**A crystal with a chosen net spin moment per atom from among films that contain cobalt**

We seek, among 8 films that contain cobalt, a crystal with a net spin moment per atom of 1.062 μB to within 0.030 μB. Each candidate is calculated in turn with LDA, using the unnamed code. The density of states near the Fermi level of each candidate is already known from earlier calculations and is listed in the following table.

```
candidate	crystal structure	film	DOS within 0.2 eV of the Fermi level (states/eV per atom)
Co2Pt3Ir(11-20)	–	8 Å, Ir at the surface	1.46
Fe3CoNiPt(11-20)	P3m1	7.9 Å	1.04
Fe3CoB2(110)	Fmm2	7.0 Å	0.87
Co2Ni2Pd(110)	I4mm	5.3 Å	1.44
FeCo2Pt3(11-20)	–	8 Å, Fe at the surface	1.20
Co2NiPt3(11-20)	–	8 Å, Ni at the surface	1.44
CoPt(11-20)	R-3m	9.3 Å	1.26
FeCo2Pt(010)	C2/m	7.7 Å	1.16
```

Earlier results for films that contain cobalt show that those with a higher density of states near the Fermi level mostly have a smaller net spin moment per atom. This guides the choice among the candidates. The first candidate is Co2Pt3Ir(11-20), whose net spin moment per atom comes out as 0.781 μB. As the last result is too low, we move to FeCo2Pt3(11-20), whose density of states near the Fermi level is lower at 1.20 states/eV per atom, and obtain 1.286 μB. Joining the last two results by a straight line suggests a density of states near the Fermi level of about 1.32 states/eV per atom for the target. Among the crystals not yet calculated, CoPt(11-20), with 1.26 states/eV per atom, lies nearest, and its result is 1.096 μB. As the last result is too high, we move to Co2Ni2Pd(110), whose density of states near the Fermi level is higher at 1.44 states/eV per atom, and obtain 1.064 μB. The value lies within the tolerance, so this is the crystal the search was meant to find.